# Results of the density search over crystals of space group P-3m1

The question was which of 9 crystals of space group P-3m1 has a density of 7.6 g/cm³, within 0.2 g/cm³. I calculated the density one candidate at a time with PBE in VASP. Each candidate's mean atomic mass was known in advance:

\begin{tabular}{lr}
\hline
candidate & mean atomic mass (u) \\
\hline
GaSi3S2 & 36.35 \\
Ca2Al2O & 30.02 \\
Hf2I3 & 147.54 \\
Mg4CdS3 & 38.23 \\
Sr3Br2 & 84.53 \\
TaAgS2 & 88.23 \\
B2SbP3 & 39.38 \\
RhIr2 & 162.45 \\
Sc2TiTe3 & 86.76 \\
\hline
\end{tabular}

The guide here was a trend from earlier results for crystals of space group P-3m1, in which a higher mean atomic mass mostly comes with a higher density.

The first candidate was Ca2Al2O, and its density came out as 2.5 g/cm³. Too low, so I picked Sr3Br2, whose mean atomic mass of 84.53 u is higher. Its result was 3.6 g/cm³. That is too low, so the next candidate needed a higher mean atomic mass: Hf2I3, with 147.54 u. It gave 7.5 g/cm³. That puts it within the tolerance, so I stopped the search with this crystal.